Among 9 films that contain silicon, we search for one with an ionisation energy of 6.84 eV within 0.09 eV, calculating each candidate separately with LDA in Quantum ESPRESSO. These values were computed on structures relaxed beforehand with PBE. Before starting, we collect the band gap of each candidate from earlier calculations in a table.

| candidate | crystal structure | film | band gap (eV) |
|---|---|---|---|
| Ga2SiGeO7(010) | Cm | 12.2 Å | 1.85 |
| Si4SO7(010) | – | 9 Å, S at the surface | 0.91 |
| SiC(110) | zinc blende | 15.5 Å, H-capped | 1.64 |
| Si2GeC(11-20) | P3m1 | 7.1 Å | 0.31 |
| SiO2(010) | – | 9 Å, O at the surface | 1.58 |
| CdSiN2(11-20) | R3m | 9.5 Å | 0.35 |
| Si2CN4(100) | Aea2 | 13.8 Å | 3.65 |
| Si4SeO7(010) | – | 9 Å, Se at the surface | 0.58 |
| SiGeO4(010) | P2_1/c | 8.7 Å | 2.72 |

To guide the choice, we use a trend from earlier results for films that contain silicon: those with a larger band gap mostly have a higher ionisation energy.

The first candidate is Ga2SiGeO7(010), whose ionisation energy comes out as 7.58 eV. To bring the result down, the search picks a crystal with a smaller band gap: Si4SO7(010) (0.91 eV). It gives 6.26 eV. A straight line through the last two results puts the target at a band gap of about 1.32 eV. Of the remaining candidates, SiO2(010) (1.58 eV) comes nearest and gives 6.93 eV. Here we have found the crystal in question, and no further run is needed.